Search of crystals that contain aluminium for a given minimum direct gap

Search across 10 crystals that contain aluminium. Target minimum direct gap: 1.397 eV ± 0.090 eV. Each candidate is run with PBEsol in SIESTA. Mean atomic mass, already available, per candidate:

| candidate | structure | mean atomic mass (u) |
|---|---|---|
| Al4In4Sb5As3 | Pmm2 | 88 |
| AlGaIn2N4 | Cm | 48 |
| AlInAsP | Cc | 62 |
| Al2GaN3 | Cm | 28 |
| Al3Ga5N8 | P1 | 34 |
| ScAl2GaO6 | Imm2 | 26 |
| TaAlO4 | Cmc2_1 | 45 |
| AlGa3P4 | Cm | 45 |
| Y2AlGa2N5 | R-3m | 41 |
| LaAl2BiO6 | P-3m1 | 50 |

Among crystals that contain aluminium, earlier results link a higher mean atomic mass to a smaller minimum direct gap in most cases. The search uses this to pick the next candidate. Starting with AlGa3P4, the minimum direct gap comes out as 1.745 eV. This is too high, so a crystal with a higher mean atomic mass comes next: LaAl2BiO6, whose mean atomic mass is 50 u. It gives 2.468 eV. Against expectation, LaAl2BiO6 lands further from the target. So mean atomic mass is not the only factor. Result too high. Next candidate AlInAsP, mean atomic mass 62 u, higher than before. Result 1.376 eV. Target met. This crystal ends the search after three runs.